The pressure is varied until the minimum direct gap of HfTiPb2O6 (P4/mmm), calculated with PBEsol in Quantum ESPRESSO 7.5, lies within 0.005 eV of 1.547 eV. The choice is limited to 0, 5, 10, 15 and 20 GPa, since runs are possible only there.

At 0 GPa, the first run gives 1.642 eV. At the first setting, which lies at one end of those available, the value is too high. It follows that the next candidate is 10 GPa. This run gives 1.603 eV. A straight line through the last two runs reaches the target at about 24.4 GPa. The nearest available setting, 20 GPa, gives 1.547 eV. This meets the target of 1.547 eV within the tolerance after three runs.